## Finding the biaxial strain in the (100) plane that gives Li2TaNbO6 (C2) the wanted volume per atom

We're searching for the biaxial strain in the (100) plane that gives Li2TaNbO6 (C2) a volume per atom of 11.68 Å³, plus or minus 0.02 Å³, by running PBEsol in VASP at several settings. The set of possible runs is limited to -1, -0.5, 0, +0.5 and +1 %.

So first we try 0 %. That gives 11.91 Å³. The value so far is too high. We know that stretching a crystal usually gives it more volume, so the next setting should lie on the side that corrects this. That points to -0.5 %, which gives 11.80 Å³. A straight line through the last two results hits the target at roughly -1.05 %. The nearest setting to that is -1 %, which gives 11.69 Å³. This is close enough to the target of 11.68 Å³, and we can stop.